We require a crystal, from 9 sheets that contain tellurium, whose electron affinity is 4.405 eV (tolerance 0.030 eV). Each candidate is calculated in turn with VASP at the HSE06 level. All structures were first relaxed at the r2SCAN+D3(BJ) level.

The table below lists the band gap of every candidate, as obtained in earlier calculations.

| candidate | form | band gap (eV) |
|---|---|---|
| MoTeSe | 3 layers | 1.5 |
| CrSiTe3 | 2 layers | 0.9 |
| WMoTeSe3 | 2 layers | 1.4 |
| Bi4Sb2Te9 | 2 layers | 0.9 |
| Bi2Te2S | single layer | 1.5 |
| BiSbTe2Se | 2 layers | 0.8 |
| Sb2Te3 | single layer | 1.1 |
| InTe | turned 180°, Te over Te | 1.9 |
| ThTe3 | 2 layers | 1.3 |

The selection draws on earlier results for sheets that contain tellurium, in which a larger band gap has mostly been accompanied by a smaller electron affinity.

1. The first calculation, for WMoTeSe3, yields 3.520 eV.
2. Next comes BiSbTe2Se, chosen for its smaller band gap of 0.8 eV because the last result was too low, and it yields 4.441 eV.
3. Being too high, this points towards a larger band gap. The candidate CrSiTe3, with a band gap of 0.9 eV, gives 4.420 eV.

This is the crystal sought, and the search ends after three runs.